Goal: a formation energy of -2.540 eV/atom, within 0.100 eV/atom, among 10 crystals of space group Cm. Candidates are calculated singly with MACE-MPA-0+D3(BJ) in MACE 0.3.16. Previous calculations supply the volume per atom for all candidates. They are collected in the following table.

```
candidate   volume per atom (Å³)
TaNbAl2O8                 12.055
Hf3Se2S4                  22.343
Mn2CuBiSe4                24.370
Ti4SN4O                   16.756
Sn3Se5S                   25.074
GePbAs2                   25.443
GaInAsP                   24.379
Sb3AsTe5Se                29.329
Hg7Te5Se2                 33.729
Cd4TeSe2S                 29.453
```

The choice of candidate rests on a trend from earlier results for crystals of space group Cm. Those with a larger volume per atom mostly show a higher formation energy.

The first candidate is Mn2CuBiSe4, with a formation energy of -0.312 eV/atom. Above the target: the next choice is TaNbAl2O8, with a smaller volume per atom of 12.055 Å³, giving -3.041 eV/atom. The linear estimate from the last two results places the target near a volume per atom of 14.316 Å³. The closest candidate left is Ti4SN4O (16.756 Å³), which yields -1.550 eV/atom. The search ends without a match. From the results so far and the rule that guided the search, the wanted crystal should have a volume per atom between 12.055 Å³ and 16.756 Å³. None of the untried candidates falls in that range. The closest result is that of TaNbAl2O8, with -3.041 eV/atom.